What strain along the line at right angles to a shortest lattice vector under uniaxial stress brings the electron affinity of InS (single layer) to 4.52 eV? We accept anything within 0.01 eV and find it with PBEsol calculations in VASP 6.6.1. The list of possible settings is short: 0, +0.8, +1.6 and +3.2 %. Nothing outside that list can be run.

A first run at 0 % gives 4.49 eV. Since the first run sat at one end of the range and its value was already too low, there is only one direction left to go. So we move to +1.6 %, which gives 4.55 eV. If we draw a straight line through the last two points, it hits the target near +0.80 %. So we run at +0.8 %, the closest available setting, and get 4.52 eV. That is within the tolerance, and the search stops after three runs.